### Effect of strain along [001] under uniaxial stress on the volume per atom of Al2CuAg (Pmm2)

Calculations with PBE in VASP were run to find the strain along [001] under uniaxial stress that brings the volume per atom of Al2CuAg (Pmm2) to 15.54 Å³, within 0.01 Å³. Runs are restricted to 0, +1.5, +3 and +4.5 %, and no intermediate settings can be computed.

With the first setting, 0 %, the value is 15.36 Å³.

So far the value is too low. Since stretching a crystal usually gives it more volume, the next setting lies on the side that corrects this, and +3 % gives 15.54 Å³.

The target of 15.54 Å³ is met within the tolerance, and no further runs are needed.